Question: at what pressure does the volume per atom of BiVO4 (I4_1/amd) reach 13.864 Å³, within 0.060 Å³? I answered this with PET-OMAD-S calculations in UPET 0.3.1. Only 0, 3, 6, 9 and 12 GPa can be run, and nothing in between.

A first run at 0 GPa yields 14.211 Å³. The last value is too high, and pressure lowers the volume per atom. The next setting is therefore 6 GPa, with a result of 13.571 Å³. The last two runs, joined by a straight line, reach the target at roughly 3.3 GPa. At 3 GPa, the nearest possible setting, the result is 13.867 Å³. That is within the tolerance of the target, so the search stops here after three runs.